To find the biaxial strain in the (001) plane that brings the mean nearest-neighbour distance of ZrHf3TiN5 (Imm2) to 2.2093 Å within 0.0010 Å, runs with PBE in VASP are made at several settings. Runs could be performed at -1.5, -0.75, 0, +0.75 and +1.5 % and at no other settings.

The search begins at 0 %, which gives 2.2298 Å. Here the value was too high, and stretching a crystal usually moves its atoms apart. The next setting chosen on that basis was −1.5 %, giving 2.2099 Å. That result is within the tolerance, and no further runs were needed.